To find which of 13 crystals of space group R3m reaches a maximum zone-centre phonon frequency without LO shift of 676.5 cm⁻¹ to within 20.0 cm⁻¹, candidates were calculated in turn using PET-OMAD-S as implemented in UPET.

The table below gives the known mean atomic mass of every candidate.

| candidate | mean atomic mass (u) |
|---|---|
| Zr2HfNb2N5 | 62 |
| GaInP2 | 62 |
| Hg2AsI | 151 |
| Si3Ge11 | 63 |
| SiGe2Pb | 95 |
| InBSbAs | 81 |
| SiGe9 | 68 |
| GaInAsN | 68 |
| Ga7AsN6 | 46 |
| AlInBi2 | 140 |
| TiMoN | 53 |
| W3Mo4 | 134 |
| ZrSi6Ge2C5 | 33 |

Earlier results for crystals of space group R3m show that those with a higher mean atomic mass mostly have a lower maximum zone-centre phonon frequency without LO shift, and this trend guided the choice.

For SiGe9, the first crystal calculated, the maximum zone-centre phonon frequency without LO shift is 379.4 cm⁻¹.

The value being too low, the search turns to ZrSi6Ge2C5, which has a lower mean atomic mass (33 u). Its calculated value is 872.6 cm⁻¹.

A linear estimate from the two latest results places the target near a mean atomic mass of 47 u. The nearest remaining crystal is Ga7AsN6 (46 u), which yields 683.4 cm⁻¹.

Its result meets the target of 676.5 cm⁻¹ within the tolerance, which identifies it as the crystal sought.